Search over share of As replaced by Sb for a target mean nearest-neighbour distance in Al3As2P (Cm)

Objective: a mean nearest-neighbour distance of 2.408 Å ± 0.004 Å for Al3As2P (Cm), reached by adjusting the share of As replaced by Sb. Method: PET-OMAD-S, run in UPET. The search is confined to 0, 25, 50, 75 and 100 %, since runs are possible at these settings only.

Starting at 75 %, the result is 2.458 Å. The result lies above the target. A second run at 50 % is made to find the direction and yields 2.440 Å. The last two runs, joined by a straight line, point to roughly 6 %. Run at 0 %: 2.407 Å. The search ends here, since the result is close enough to the target. Total: three runs.